Calculations with PBEsol in VASP were used to find the pressure at which ScGaCu2O4 (P-3m1) has a maximum zone-centre phonon frequency without LO shift of 742.0 cm⁻¹, within 3.0 cm⁻¹. Only the settings 0, 3, 6 and 12 GPa can be computed.

The starting point was 12 GPa, which gave 805.8 cm⁻¹.
Starting at the limit of the range, the first run gave too high a value. The remaining settings all lie on one side of it. Of these, 6 GPa comes next. Its run gives 775.8 cm⁻¹.
The last two runs define a straight line that meets the target at roughly -0.8 GPa. The nearest setting we could use was 0 GPa, and it gave 743.8 cm⁻¹.
This lies within the tolerance of the target value. No further runs are needed.